Calculations with HSEsol in VASP were used to find the thickness of a hydrogen-capped film with (10-10) faces at which SiC (wurtzite) attains an ionisation energy of 5.634 eV, within 0.008 eV. The crystal structures had previously been relaxed with PBE. The settings available for the runs are limited to 5.4, 8, 10.7 and 13.4 Å.

Initially, a value of 5.575 eV was obtained at 13.4 Å.

Since the first run, at the outermost setting, gave too low a value, only one direction was left open. Accordingly, 8 Å was examined next, and 5.631 eV was obtained. As this falls within the tolerance, no further settings were examined.